### A search among crystals that contain barium for a prescribed mean nearest-neighbour distance

Using MACE at the MACE-MPA-0 level, we calculate the mean nearest-neighbour distance of 16 crystals that contain barium one at a time until a value of 1.420 Å, within 0.070 Å, is found. The table below lists the previously known mean atomic mass of each candidate.

```
candidate                  mean atomic mass (u)
BaSnO3 (R-3)                                 61
BaAu4As2 (R-3m)                             154
BaSrTe2 (R-3m)                              120
Ba2Hf2Te3Se3 (P-6m2)                        125
Ba2CaB2O6 (C2/m)                             39
BaSrTa2N2O4 (I-42m)                          68
KBa3Ru2O9 (P6_3/mmc)                         53
BaMoP2O8 (C2/m)                              35
Ba3LaTaAl3O12 (Amm2)                         50
Ba2PdPbO4 (I4/mmm)                           82
BaGa2O4 (Cc)                                 49
BaBiO3 (cubic perovskite)                    79
Ba2TiRuO6 (C2/m)                             52
Ba2H3NO6 (P-62m)                             32
Ba2Ge3 (Imm2)                                99
CsBaI3 (Pnma)                               130
```

For crystals that contain barium, earlier data suggest that the mean nearest-neighbour distance is mostly larger where the mean atomic mass is higher, which is used to direct the search.

1. For the first candidate, KBa3Ru2O9, the calculated mean nearest-neighbour distance is 2.169 Å.
2. The result is above the target, so Ba2H3NO6, with a lower mean atomic mass of 32 u, is calculated next and gives 1.381 Å.

This crystal thus satisfies the target, and the search ends after two runs in total.